**Search over share of Br replaced by Cl for a chosen lattice parameter b of Bi2I3Br3 (single layer)**

At what share of Br replaced by Cl does the lattice parameter b of Bi2I3Br3 (single layer) come to 12.96 Å within 0.01 Å? I determined this with PBE calculations in GPAW 26.7.0. The available runs cover 0, 33.3, 66.7 and 100 % and nothing in between.

Starting at 0 %, I obtain 13.18 Å.

My first run used a setting at one end of the available range, and the value came out too high. That left only the settings on one side. I ran 66.7 % next, and it gave 12.97 Å.

This result meets the target within the tolerance, and two runs were enough.